### A crystal with a set ionisation energy among sheets that contain bismuth

The task is to find a crystal with an ionisation energy of 5.24 eV, within 0.10 eV, among 14 sheets that contain bismuth. Calculations run one by one with r2SCAN+D3(BJ) in VASP. Table of band gaps, one per candidate, from earlier calculations:

```
candidate                    form  band gap (eV)
Bi2Sb2Te5S           single layer          0.882
Bi2BrClO2            single layer          3.010
BiSbTeSe2    parallel, Se over Se          1.029
Bi2Sb2Te5Se              2 layers          0.632
BiClO                    2 layers          3.086
Bi2S3                    3 layers          1.070
BiSb3Te3Se3              2 layers          0.536
BiSb5Te9                 2 layers          0.657
Bi2Sb4Te9            single layer          0.970
BiIO                     2 layers          1.917
BiSb3Te2Se4          single layer          1.128
Bi2TeSe2                 2 layers          1.098
MnBi2Te4             single layer          1.081
Bi4Sb2Te9                2 layers          0.757
```

Earlier results for sheets that contain bismuth show a trend. Those with a larger band gap mostly have a higher ionisation energy. This guides the choice of the next candidate. BiSbTeSe2 is calculated first. It gives 5.68 eV. Too high. So the next pick has a smaller band gap. Bi2Sb2Te5Se, with 0.632 eV, gives 5.11 eV. Linear estimate: band gap about 0.723 eV. Closest left: Bi4Sb2Te9, at 0.757 eV. Value: 5.11 eV. That is too low. Next comes a crystal with a larger band gap: Bi2Sb2Te5S, at 0.882 eV. It gives 5.22 eV. This is the crystal that was looked for. The search ends here.